Using r2SCAN in the unnamed code, I look for the strain along [0001] under uniaxial stress at which CdPbTe2 (R-3m) reaches a uniaxial stress of 0.558 GPa, within 0.100 GPa. I can run calculations only at the following settings: -2.4, -1.2, +1.2 and +2.4 %.

Run one, at -1.2 %: -0.541 GPa.

The value so far is too low. Since more stretching needs more tensile stress, I moved to +2.4 %, which gives 1.135 GPa.

A straight line through the last two runs reaches the target at about +1.2 %. The nearest available setting is +1.2 %, which gives 0.560 GPa.

It matches the target of 0.558 GPa within the tolerance. Search complete.